**Which pressure gives the target band gap in CO2 (rutile)**

The question is what pressure brings the band gap of CO2 (rutile) to 7.123 eV, give or take 0.020 eV. It is settled by LAK calculations in VASP. Before these calculations, each structure was relaxed using HSE06+D3. Calculations are limited to 0, 2, 4 and 8 GPa.

A first run is made at 2 GPa. It gives 6.983 eV. That is too low, and one run does not show which way to go. A second run at 4 GPa gives 7.126 eV. This is close enough, and the search ends. Interpolated between runs, the value would be exactly 7.123 eV at about 3.96 GPa.